Selecting from indium-doped crystals by change in volume per atom

The aim is to find which of 10 indium-doped crystals has a change in volume per atom of 1.17 %, within 0.10 %. The change in volume per atom is calculated for one candidate at a time with PBEsol in VASP 6.6.1.

The distance to the site's neighbours of each candidate is known from earlier calculations and is listed below.

<table>
<tr><th>candidate</th><th>crystal structure</th><th>defect</th><th>mean distance to neighbours (Å)</th></tr>
<tr><td>Mg3BiSb</td><td>P3m1</td><td>In-doped, −0.8% biaxial strain in the (0001) plane, cell of 30 atoms</td><td>3.1706</td></tr>
<tr><td>Cd5Se4S</td><td>R3m</td><td>In-doped, cell of 30 atoms</td><td>2.6558</td></tr>
<tr><td>GaAlP2</td><td>P3m1</td><td>In-doped, cell of 36 atoms</td><td>2.5102</td></tr>
<tr><td>Al3Ag</td><td>C2/m</td><td>In-doped, cell of 36 atoms</td><td>2.9091</td></tr>
<tr><td>Al2Ga4As5P</td><td>P3m1</td><td>In-doped, cell of 36 atoms</td><td>2.5926</td></tr>
<tr><td>Zn2Sn3O8</td><td>P6_3mc</td><td>In-doped, cell of 26 atoms</td><td>2.2061</td></tr>
<tr><td>LaZnHg2</td><td>Heusler</td><td>In-doped, cell of 32 atoms</td><td>3.1746</td></tr>
<tr><td>Ga3AgAs2Se2</td><td>P-4m2</td><td>In-doped, cell of 32 atoms</td><td>2.5990</td></tr>
<tr><td>Y2Si2O7</td><td>C2/m</td><td>In-doped, cell of 33 atoms</td><td>2.0096</td></tr>
<tr><td>PbSe</td><td>rock salt</td><td>In-doped, cell of 32 atoms</td><td>2.9834</td></tr>
</table>

The candidates are indium-doped crystals. For such indium-doped crystals, earlier results link a larger distance to the site's neighbours with a smaller change in volume per atom in most cases. The choice relies on this link.

For the first candidate, In-doped LaZnHg2, the change in volume per atom comes out as 0.96 %. The value falls short of the target, so the search moves to a smaller distance to the site's neighbours. In-doped Mg3BiSb, at 3.1706 Å, gives 0.63 %. The result for In-doped Mg3BiSb moved away from the target, against the rule of thumb, so distance to the site's neighbours alone does not decide the outcome. The search continues. Since the value is below the target, a crystal with a smaller distance to the site's neighbours is chosen next. This is In-doped PbSe (2.9834 Å), which gives -0.80 %. For In-doped PbSe, the result departs from the rule of thumb and moves away from the target. Factors besides distance to the site's neighbours play a role here. The search proceeds. Since the value is below the target, a crystal with a smaller distance to the site's neighbours is chosen next. This is In-doped GaAlP2 (2.5102 Å), which gives 1.32 %. Fitting a straight line to the last two points gives a target distance to the site's neighbours near 2.5437 Å. In-doped Al2Ga4As5P, with 2.5926 Å, is the nearest candidate left and gives 1.26 %. This is within the tolerance. The search ends after five runs with this crystal.